We want to find the share of Se replaced by Te at which HfSeS (C2/m) has a lattice parameter c of 6.407 Å, give or take 0.008 Å. To get there, we run r2SCAN+D3(BJ) in VASP. We can only run it at 0, 25, 50, 75 and 100 %, so those are the settings to pick from.

We start at 75 % and get 6.489 Å. The value is above the target, but one run doesn't tell us which way to move. At 50 % we get 6.451 Å. If you draw a straight line through the last two points, it reaches the target near 21 %. So we go to 25 %, the closest available, and get 6.410 Å. This result meets the target within the tolerance, and with three runs made, we're finished.